Using PET-MAD-S 1.6 in UPET, we calculate the maximum zone-centre phonon frequency without LO shift of 9 crystals with the cubic Laves structure one at a time until one reaches 199.0 cm⁻¹, within 10.0 cm⁻¹.

For reference, the table lists the volume per atom of each candidate, taken from earlier calculations.

| candidate | volume per atom (Å³) |
|---|---|
| TaBe2 | 11.4 |
| SrIr2 | 19.1 |
| ScAl2 | 17.8 |
| CdPd2 | 17.2 |
| TaZn2 | 14.5 |
| NaAu2 | 20.3 |
| SrPd2 | 20.2 |
| ScNi2 | 13.4 |
| HfTa2 | 20.3 |

Within crystals with the cubic Laves structure, those with a larger volume per atom have in earlier results mostly shown a lower maximum zone-centre phonon frequency without LO shift, so the volume per atom serves as a guide when choosing among the candidates.

For the first candidate, TaBe2, the calculation gives 615.6 cm⁻¹.

That is too high, so the next candidate should have a larger volume per atom: NaAu2, with 20.3 Å³, which gives 197.7 cm⁻¹.

This crystal satisfies the target of 199.0 cm⁻¹, which ends the search.